## Setting the volume per atom of SiC (P6_3mc) through the choice of biaxial strain in the (0001) plane

Task: find the biaxial strain in the (0001) plane at which SiC (P6_3mc) has a volume per atom of 10.69 Å³ ± 0.03 Å³, using PBE in Quantum ESPRESSO. You can run the calculation at -1, 0, +1 and +2 %, but at no other setting.

At -1 %, the first result is 10.30 Å³. The current result is too low. Because stretching a crystal usually gives it more volume, the step goes to 0 %. It gives 10.48 Å³. A straight line through the last two results points to roughly +1.2 %. We take +1 %, the nearest setting available, and get 10.68 Å³. That meets the target 10.69 Å³ within the tolerance. Search complete after three runs.